# Nb2W5 (C2/m): biaxial strain in the (010) plane required for a given mean nearest-neighbour distance

The biaxial strain in the (010) plane at which the mean nearest-neighbour distance of Nb2W5 (C2/m) equals 2.776 Å, to within 0.002 Å, is found by calculations in SIESTA 5.4.2 with PBE. Only the following settings are available for calculation: -1.5, -1, -0.5 and 0 %.

The search begins at −1.5 %, where the value is 2.736 Å. With the value too low, the next setting is chosen on the side indicated by physics: stretching a crystal usually moves its atoms apart. This gives −0.5 %, with the result 2.764 Å. A straight line through the last two runs reaches the target at about −0.07 %. The nearest available setting is 0 %, which gives 2.776 Å. The deviation from the target 2.776 Å is within the tolerance. The search ends here.

All runs are summarised below, in the order of execution.

| strain (%) | mean nearest-neighbour distance (Å) |
|---|---|
| −1.5 | 2.736 |
| −0.5 | 2.764 |
| 0 | 2.776 |